We want a crystal with a volume per atom of 23.185 Å³, within 0.300 Å³, from a list of 10 crystals that contain molybdenum. Method: PBE+D3(BJ), program: VASP 6.6.1, one candidate per run.

We already have the mean atomic mass for all candidates, listed here:

| candidate | mean atomic mass (u) |
|---|---|
| TaWMo2Te8 (Pm) | 131.5 |
| NbMoSeS3 (P-6m2) | 60.7 |
| WMo3O8 (P-6m2) | 50.0 |
| TiMoTe2Se2 (Pm) | 92.8 |
| W3MoTe6S2 (Pm) | 123.1 |
| ReMoSeS3 (Pmn2_1) | 76.2 |
| ReMo3Se2S6 (Cm) | 68.7 |
| WMo3Se3S5 (P3m1) | 72.4 |
| WMo3Se2S6 (Pm) | 68.5 |
| WMoTe4 (P2_1/m) | 131.7 |

In earlier results for crystals that contain molybdenum, those with a higher mean atomic mass mostly showed a larger volume per atom. So we lean on the mean atomic mass when choosing.

The first run is WMo3O8, giving 11.451 Å³.

Too low, so we chose WMoTe4, with a higher mean atomic mass of 131.7 u. It gives 24.439 Å³.

From a straight line through the last two results, we'd want a mean atomic mass near 123.8 u. W3MoTe6S2 comes nearest (123.1 u) and gives 23.024 Å³.

So this crystal is the one the search was after. Done after three runs.